At what biaxial strain in its plane is the film height of LaI2 (single layer) equal to 3.76 Å, within 0.01 Å? MACE-MPA-0 calculations in MACE give the answer. The search is limited to 0, +0.8, +1.6 and +3.2 %, as runs at other settings are not possible.

The first run, at 0 %, gives 3.78 Å. Starting at the extreme setting left a value that is too high. Every remaining setting lies on one side. The next run uses +0.8 % and gives 3.76 Å. At +0.8 % the result is 3.76 Å, which meets the target of 3.76 Å after two runs.